**Target formation energy among crystals of space group P2/m**

Using PBEsol in SIESTA 5.4.2, I calculate the formation energy of 11 crystals of space group P2/m one at a time until one gives -2.7782 eV/atom within 0.0600 eV/atom.

The table gives the mean nearest-neighbour distance of each candidate, taken from earlier calculations.

```json
[
  {"candidate": "NaCrWS4", "mean nearest-neighbour distance (Å)": 2.43},
  {"candidate": "HfV3O8", "mean nearest-neighbour distance (Å)": 1.92},
  {"candidate": "Ni2CuAgSn4", "mean nearest-neighbour distance (Å)": 2.57},
  {"candidate": "RuW3", "mean nearest-neighbour distance (Å)": 2.68},
  {"candidate": "NaSbTeSe", "mean nearest-neighbour distance (Å)": 3.00},
  {"candidate": "Ca4Li7Al", "mean nearest-neighbour distance (Å)": 3.10},
  {"candidate": "Nb4Co7Cu", "mean nearest-neighbour distance (Å)": 2.47},
  {"candidate": "W3Mo", "mean nearest-neighbour distance (Å)": 2.73},
  {"candidate": "Ru3WO8", "mean nearest-neighbour distance (Å)": 1.93},
  {"candidate": "TaW3", "mean nearest-neighbour distance (Å)": 2.75},
  {"candidate": "Ti4Si3Ge", "mean nearest-neighbour distance (Å)": 2.60}
]
```

My choice was guided by earlier results for crystals of space group P2/m. In these, a larger mean nearest-neighbour distance mostly comes with a higher formation energy.

1. Starting with NaCrWS4, I obtain a formation energy of -0.8079 eV/atom.
2. That is too high, so I take a crystal with a smaller mean nearest-neighbour distance next: HfV3O8, with 1.92 Å. It gives -2.7629 eV/atom.

This is the crystal I was looking for.